The exercise asked which of 11 crystals that contain phosphorus had an effective hole mass of 0.25 mₑ, within 0.03 mₑ. The effective hole mass was calculated with PBE+D3 in CP2K 2026.2, one candidate at a time.

Earlier calculations had given the band gap for every candidate. These values are collected in the following table.

```json
[
  {"candidate": "AlIn2AsP2 (I-4m2)", "band gap (eV)": 0.793},
  {"candidate": "Cd2SbPS6 (Cm)", "band gap (eV)": 1.131},
  {"candidate": "AlIn2AsP2 (P3m1)", "band gap (eV)": 0.485},
  {"candidate": "AlGa3AsP3 (Cm)", "band gap (eV)": 1.347},
  {"candidate": "BaNa3Sr2P3 (Amm2)", "band gap (eV)": 1.265},
  {"candidate": "Al4SbAsP2 (Pmm2)", "band gap (eV)": 0.599},
  {"candidate": "Ba2SbPO6 (Fm-3m)", "band gap (eV)": 1.823},
  {"candidate": "Ga2AsP (R3m)", "band gap (eV)": 0.775},
  {"candidate": "Ba3Zn3AsPTeO14 (P3)", "band gap (eV)": 2.216},
  {"candidate": "Al3AsP2 (Cm)", "band gap (eV)": 1.465},
  {"candidate": "Ga3As2P (P3m1)", "band gap (eV)": 0.534}
]
```

The choice was guided by earlier results for crystals that contain phosphorus: among them, a larger band gap mostly came with a larger effective hole mass.

We began with Ba2SbPO6 and obtained 0.97 mₑ. Being too high, the result led to the choice of Al3AsP2, a crystal with a smaller band gap of 1.465 eV, which yielded 0.31 mₑ. Treating the last two results as lying on a straight line suggested a band gap of about 1.432 eV, so AlGa3AsP3, with 1.347 eV, was calculated next, yielding 0.21 mₑ. The search was closed after three runs. Based on what had been computed and on the rule that steered the choice of candidates, a band gap between 1.347 eV and 1.465 eV was expected for the wanted crystal. No untried candidate fell between those bounds. The result nearest to the goal was 0.21 mₑ, obtained for AlGa3AsP3.